Search over 12 crystals of four elements for a formation energy of −0.8481 eV/atom, within 0.0900 eV/atom. One PBEsol calculation per candidate, run in Quantum ESPRESSO 7.5. The table lists the mean atomic mass, known beforehand, for each candidate.

```
candidate	mean atomic mass (u)
Pb3TeSeS (P3m1)	143.37
Ca2TiPbO6 (Fm-3m)	43.12
TiCo3Ir3Mo (P-4m2)	112.16
CoNi2RuSi8 (Cm)	41.84
Mg3ZnGe2O8 (R-3m)	29.40
ZnCdSnTe3 (P3m1)	113.22
Sc2Al3InN6 (P-3m1)	30.81
Li2ZrMoO4 (P-6m2)	33.13
BaSrTi2O6 (Pmm2)	41.67
Hg6Te3Se2S (P3m1)	148.03
Al4FeHgS8 (F-43m)	44.35
YGaSbP (Pmm2)	77.84
```

Earlier results for crystals of four elements show that those with a higher mean atomic mass mostly have a higher formation energy. This guides the choice of the next candidate.

Starting with Sc2Al3InN6: −1.2736 eV/atom. The result is too low. Moving to a higher mean atomic mass, Al4FeHgS8 at 44.35 u gives −0.8695 eV/atom. The result is close enough to −0.8481 eV/atom, and the search ends with this crystal.